# Finding the strain along [001] under uniaxial stress that gives a target band gap for MgZnO2 (Pmn2_1)

Target: band gap of MgZnO2 (Pmn2_1) equal to 1.81 eV within 0.01 eV, varying strain along [001] under uniaxial stress. Method PBE, code VASP 6.6.1. There are no runs outside -1.5, 0, +1.5 and +3 %, so intermediate settings cannot be checked.

I began at +1.5 % and got 1.75 eV. Too low. With a single point the direction is unknown, so a second run at 0 %: 1.79 eV. Not far enough yet, so further along at -1.5 %. Result: 1.84 eV. No setting hits the target. -1.5 % and 0 % are neighbours and bracket 1.81 eV, but neither result is within the tolerance. The closest is 0 %, at 1.79 eV. Linear interpolation between the two puts the target at about -0.6 %.

The table below lists every run from this procedure in the order it was carried out.

| strain (%) | band gap (eV) |
|---|---|
| 1.5 | 1.75 |
| 0 | 1.79 |
| -1.5 | 1.84 |